Search for the share of Ta replaced by Zr at which Ta2NbN3 (P-6) reaches a target lattice parameter a

The share of Ta replaced by Zr at which the lattice parameter a of Ta2NbN3 (P-6) equals 5.1938 Å within 0.0010 Å is sought. Calculations are carried out with PET-OMAD-S in UPET. Calculations can be performed only at 0, 8.33, 16.67 and 25 %.

The search is started at 25 %, where 5.2107 Å is found. The first run was made at the extreme setting of the range, and the value obtained there was too high. Only settings on one side remain, so 16.67 % is run next. It gives 5.2050 Å.

A straight line through the last two runs reaches the target at about 0.3 %. The nearest available setting, 0 %, is used next and gives 5.1899 Å. The runs at 0 % and 16.67 % lie on either side of the target, so an intermediate setting of 8.33 % is used. This gives 5.1973 Å. The search ends without a match. Between 0 % and 8.33 %, which are neighbours among the available settings, the target of 5.1938 Å is crossed, yet both results fall outside the tolerance. 8.33 % comes closest, giving 5.1973 Å. Linear interpolation places the target at about 4.4 %.